Adjusting strain along [010] under uniaxial stress to set the volume per atom of TaNbO5 (Pmn2_1)

The question was at which strain along [010] under uniaxial stress the volume per atom of TaNbO5 (Pmn2_1) reached 13.535 Å³, within 0.009 Å³. It was answered with LDA calculations in VASP 6.6.1. Runs were available for -1, -0.5, 0, +0.5 and +1 %, and only for these.

The first run, at 0 %, gave 13.584 Å³.

-0.5 % was run next and gave 13.541 Å³. It lay on the side indicated by physics, since stretching a crystal usually gives it more volume and the value so far had been too high. The search ended here, since the result was within the tolerance.